We search 10 crystals of the CdI2 type for an elastic constant C44 of 16.92 GPa, within 4.00 GPa, calculating one candidate at a time with r2SCAN in the unnamed plane-wave code. We begin from the mean nearest-neighbour distances obtained in earlier calculations, shown for each candidate in the table that follows.

| candidate | mean nearest-neighbour distance (Å) |
|---|---|
| Hf2C | 2.274 |
| Ta2Nb | 2.837 |
| Nb2Si | 2.532 |
| NbMo2 | 2.754 |
| SrSi2 | 2.674 |
| TiMo2 | 2.693 |
| TiW2 | 2.721 |
| NbRe2 | 2.722 |
| Li2F | 2.015 |
| Nb2B | 2.259 |

For crystals of the CdI2 type, earlier results indicate that the mean nearest-neighbour distance and the elastic constant C44 mostly rise together, with a larger mean nearest-neighbour distance going with a higher elastic constant C44. We let this guide the search.

For the first candidate, TiMo2, the calculation gives 82.57 GPa.

That is too high, so the next candidate should have a smaller mean nearest-neighbour distance: Hf2C, with 2.274 Å, which gives 28.46 GPa.

The linear estimate from the last two results is a mean nearest-neighbour distance of roughly 2.185 Å. Among those left, Nb2B, at 2.259 Å, is nearest, and its calculation gives 15.16 GPa.

This is the crystal we were looking for, so the search ends here after three runs.